### The mean nearest-neighbour distance of crystals of space group C2/m that contain tin: finding a match to a target

The target is a mean nearest-neighbour distance of 2.506 Å, within 0.006 Å, among 13 crystals of space group C2/m that contain tin. Each candidate is calculated separately with GFN1-xTB in tblite 0.8.0.

The mean atomic mass of each candidate is already known:

\begin{tabular}{lr}
\hline
candidate & mean atomic mass (u) \\
\hline
SiGeSn & 73.14 \\
SiGe2Sn & 73.01 \\
SiGeSn2 & 84.53 \\
Si3Sn2 & 64.33 \\
Ge3SnC4 & 48.08 \\
Ge5Sn & 80.31 \\
Si2Sn & 58.29 \\
Ge4Sn & 81.85 \\
Si3Sn & 50.74 \\
Si7Sn & 39.41 \\
Ge3Sn & 84.15 \\
Ti2MoSnS8 & 47.24 \\
TiMo2SnS8 & 51.25 \\
\hline
\end{tabular}

For crystals of space group C2/m that contain tin, earlier results link a higher mean atomic mass to a larger mean nearest-neighbour distance in most cases, which guides the choice of candidate.

First comes Ge4Sn, which gives 2.499 Å. The value is too low, so Ge3Sn is tried next for its higher mean atomic mass of 84.15 u. It gives 2.510 Å. This is the crystal that was looked for, and the search ends.